Runs with r2SCAN in VASP determine at which biaxial strain in the (001) plane the strain normal to the plane of Sc2AlN3 (Immm) comes to 0.6 %, within 0.1 %. No settings other than -3, -1.5, +1.5 and +3 % are available for runs.

First run at -3 %: 1.4 %.

The value so far is too high. Since a crystal that is stretched in a plane usually gets thinner across it, the next run uses +1.5 %, which gives -0.6 %.

A linear estimate through the last two results gives about -1.2 %. Nearest available is -1.5 %: 0.7 %.

This meets the target within the tolerance. The search ends after three runs.